Among 10 films that contain iridium, which one has a density of states near the Fermi level of 1.10 states/eV per atom, to within 0.03 states/eV per atom? Candidates are calculated one after the other with PBEsol in the unnamed plane-wave code. The table below lists the previously calculated mean nearest-neighbour distance for each of the candidates.

```
candidate	crystal structure	film	mean nearest-neighbour distance (Å)
Ti3Al3Cu3Ir(11-20)	–	8 Å, Ti at the surface	2.46
CoNi2IrSi2Ge2(001)	–	9 Å, Ir at the surface	2.33
Ni2PtIrSi4(010)	–	12 Å, Ir at the surface	2.30
Ir2Ru3(111)	–	11 Å, Ir at the surface	2.65
RhIr3(010)	C2/m	4.1 Å	2.54
Co2Ir7Ru5Si14(110)	–	15 Å, Co at the surface	2.44
Mn2CoIrGe2(11-20)	P-6m2	8.3 Å	2.43
Ti3In3Ir2(10-10)	P-62m	6.3 Å	2.59
NbVIr2(101)	–	9 Å, V at the surface	2.59
Ir2Ru3B10(100)	–	7 Å, Ir at the surface	1.88
```

In earlier results for films that contain iridium, those with a larger mean nearest-neighbour distance have mostly shown a higher density of states near the Fermi level. The search makes use of this relation when selecting candidates. The first calculation is carried out for Ni2PtIrSi4(010) and yields a density of states near the Fermi level of 0.36 states/eV per atom. The value lies below the target. The search therefore moves to Ir2Ru3(111), whose mean nearest-neighbour distance of 2.65 Å is larger, and obtains 1.11 states/eV per atom. This crystal meets the criterion, and no further candidates need to be examined.